At which biaxial strain in the (001) plane does the in-plane stress of Ga2O3 (C2/m) reach 5.32 GPa, within 0.50 GPa? We answer this with PBEsol calculations in VASP 6.6.1. Our calculations admit no settings other than -1.6, -0.8, +0.8 and +1.6 %.

The first run, at +0.8 %, gives 2.62 GPa. The value so far is too low. Since more stretching needs more tensile stress, the next run moves to +1.6 %, which gives 5.21 GPa. The value falls within the tolerance, which concludes the search.